For GaAlAs2 (P-4m2), the share of As replaced by P giving a shear modulus of 46.2 GPa, with a tolerance of 0.4 GPa, was searched for. The calculations were carried out at the PET-OMat-S level using UPET 0.3.1. For this search, computations are limited to the settings 0, 25, 50, 75 and 100 %.

The first run, at 0 %, gave 39.6 GPa. A value below the target was obtained in the first run, which used a setting at one end of the range. The search is therefore continued on the one remaining side, with 50 %. The result is 43.3 GPa.

According to a straight line through the last two runs, the target lies at about 89 %. The closest setting available, 100 %, gave 48.4 GPa. A straight line through the last two runs reaches the target at about 78 %. The nearest available setting, 75 %, was used next and gave 45.9 GPa. The tolerance is met, and the search is concluded with four runs in total.